# Locating a chosen band gap among crystals that contain magnesium

Which of 14 crystals that contain magnesium reaches a band gap of 2.800 eV, within 0.100 eV? We answer by computing candidates in turn with vdW-DF-C09 in SIESTA 5.4.2. For each candidate, the formation energy is known from previous calculations. These values are shown below.

```
candidate	structure	formation energy (eV/atom)
LiMg2Zn	Heusler	-0.1068
Mg2GeO4	spinel	-2.5189
Mg4CdS5	I-4m2	-1.4567
Li2Mg	I4/mmm	-0.0432
Mg3TeSe2	I-4m2	-1.1210
Mg10GaBi	C2	-0.0487
MgSnS3	R3m	-0.8681
MgSnN2	P3m1	-0.5219
MgZn2O3	Cm	-2.0459
MgGe2SnO7	C2	-1.9235
MgIn2SiO6	P-6m2	-2.0982
Mg10GeBi	C2	-0.0452
MgO	rock salt	-3.0810
MgTiSe3	P4mm	-0.8314
```

Previous results on crystals that contain magnesium indicate that the band gap is mostly smaller where the formation energy is higher. The search relies on this trend.

We start with MgZn2O3, which gives 1.571 eV. Since the value is below the target, we try MgO, with a lower formation energy of -3.0810 eV/atom. This gives 4.513 eV. The last two results define a straight line. It meets the target at a formation energy of roughly -2.4783 eV/atom. We take Mg2GeO4 (-2.5189 eV/atom), the nearest candidate left, and obtain 2.893 eV. This lies within the tolerance, so this crystal is the one looked for.